In this exercise we look among 12 films with (010) faces that contain platinum for one with a surface energy of 2.35 J/m², within 0.03 J/m². The surface energy is calculated for one candidate at a time with EAM in LAMMPS 22 Jul 2025.

The following table shows the mean nearest-neighbour distance for each candidate, as obtained in earlier calculations.

```
candidate	crystal structure	film	mean nearest-neighbour distance (Å)
Pd3Pt2(010)	Immm	7.9 Å	2.698
FeCo2Pt(010)	C2/m	5.2 Å	2.474
CoNiPt(010)	Imm2	9.1 Å	2.521
Al2CoPt2(010)	Imm2	5.6 Å	2.619
CoCu5Pt(010)	Cm	6.5 Å	2.498
Cu3AgPt2(010)	Amm2	7.4 Å	2.587
Fe3NiPdPt(010)	Amm2	5.5 Å	2.529
Fe3CoNiPt(010)	Amm2	5.6 Å	2.481
AgAu2Pt3(010)	Amm2	6.9 Å	2.650
Pt2Mo(010)	Immm	9.8 Å	2.714
AgAuPt2(010)	C2/m	5.6 Å	2.634
TiAl2CoPt2(010)	Amm2	5.8 Å	2.652
```

The choice of candidates is guided by earlier results for films with (010) faces that contain platinum, in which a larger mean nearest-neighbour distance mostly comes with a lower surface energy.

The calculation for Cu3AgPt2(010), our first candidate, yields 1.87 J/m². Because the value is below the target, we look for a smaller mean nearest-neighbour distance and take FeCo2Pt(010) (2.474 Å). Its result is 2.56 J/m². A straight line through the last two results puts the target at a mean nearest-neighbour distance of about 2.508 Å. Nearest remaining: CoCu5Pt(010) (2.498 Å), which gives 2.12 J/m². From the last two results, a linear estimate gives a mean nearest-neighbour distance of roughly 2.485 Å. Among the candidates left, Fe3CoNiPt(010) is nearest with 2.481 Å. The result is 2.15 J/m². The results collected so far, read together with the rule behind the search, place the mean nearest-neighbour distance of the wanted crystal between 2.474 Å and 2.481 Å. Since no candidate that remains untried has a mean nearest-neighbour distance in that interval, the search stops here. The nearest value came from Fe3CoNiPt(010), which gave 2.15 J/m².